Problem: which of the 13 crystals of space group P2/m has a Young's modulus of 261 GPa, to within 8 GPa? The Young's modulus is calculated with MACE-MPA-0 in MACE 0.3.16, one candidate at a time.

The candidates and their volumes per atom, as found in earlier calculations, are given in the table.

```
candidate   volume per atom (Å³)
TaNbMo2                   16.806
Ti3GeO8                   10.444
NaW2S4                    19.081
Hf3GeO8                   11.991
In3Ni4Ag3                 17.424
MnCoSb4                   21.247
MgSnPb2Te4                32.639
Co2PtRuSi8                14.333
Zr3GeO8                   12.428
AgAuRh2                   15.873
MnCoSn2                   18.080
Si5Sn                     22.659
NiAu2Pt                   15.770
```

Among crystals of space group P2/m, a larger volume per atom has mostly gone with a lower Young's modulus in earlier results, and we use this to choose.

1. We begin with Zr3GeO8, which gives 219 GPa.
2. Too low, so Ti3GeO8 is tried next, with its smaller volume per atom of 10.444 Å³. Result: 266 GPa.

That matches the target within the tolerance, and the search is complete after two runs.